## Selecting from yttrium-doped crystals that contain oxygen by maximum gap near the Fermi level

The aim is to find which of 11 yttrium-doped crystals that contain oxygen has a maximum gap near the Fermi level of 1.42 eV, to within 0.10 eV. The maximum gap near the Fermi level is calculated for one candidate at a time with PBE in VASP 6.6.1. Previously calculated values of the distance to the site's neighbours are as follows for each candidate.

| candidate | crystal structure | defect | mean distance to neighbours (Å) |
|---|---|---|---|
| MgZnO2 | P3m1 | Y-doped, −1% biaxial strain in the (0001) plane, cell of 36 atoms | 2.13 |
| MgZn3Cd2O6 | R3 | Y-doped, cell of 24 atoms | 2.18 |
| LaNbO4 | I4_1/a | Y-doped, cell of 24 atoms | 2.42 |
| ZrHfO4 | Pban | Y-doped, cell of 24 atoms | 2.29 |
| ZrO2 | P2_1/c | Y-doped, cell of 24 atoms | 2.29 |
| Zr2SiGeO8 | I-4 | Y-doped, cell of 24 atoms | 2.34 |
| Ca2WMoO8 | I-4 | Y-doped, cell of 24 atoms | 2.40 |
| ScSbO4 | Cmmm | Y-doped, cell of 24 atoms | 2.22 |
| HfSnO4 | Cmmm | Y-doped, cell of 24 atoms | 2.24 |
| SrTiO3 | P4mm | Y-doped, cell of 30 atoms | 2.70 |
| BaSr2P2O8 | R-3m | Y-doped, cell of 26 atoms | 2.77 |

Earlier results for yttrium-doped crystals that contain oxygen show that those with a larger distance to the site's neighbours mostly have a larger maximum gap near the Fermi level, which guides the choice of candidate.

The first candidate is Y-doped MgZn3Cd2O6, with a maximum gap near the Fermi level of 0.75 eV. This is too low, so a crystal with a larger distance to the site's neighbours is tried next: Y-doped ZrHfO4, whose distance to the site's neighbours is 2.29 Å. It gives 4.18 eV. The last two results, joined by a straight line, reach the target at a distance to the site's neighbours of approximately 2.20 Å. The next candidate is therefore Y-doped ScSbO4 (2.22 Å), giving 1.37 eV. This is the crystal being sought, so the search ends here.